# Tuning the formation energy of SnS2 (Fd-3m) by share of S replaced by O

The aim was to find the share of S replaced by O at which the formation energy of SnS2 (Fd-3m) reached -1.67 eV/atom, within 0.06 eV/atom. This was done with MACE-MPA-0 calculations in MACE 0.3.16. Runs could be performed only at 0, 12.5, 50, 75 and 100 %.

The first value obtained, at 75 %, was -1.28 eV/atom. The value was too high. Since one run alone did not show which way to go, a second run followed at 12.5 %, giving -0.51 eV/atom.

The last step had gone the wrong way, so the next run was made on the other side, at 100 %. It gave -1.63 eV/atom. The result lay within the tolerance of the target, so the search for -1.67 eV/atom was complete after three runs.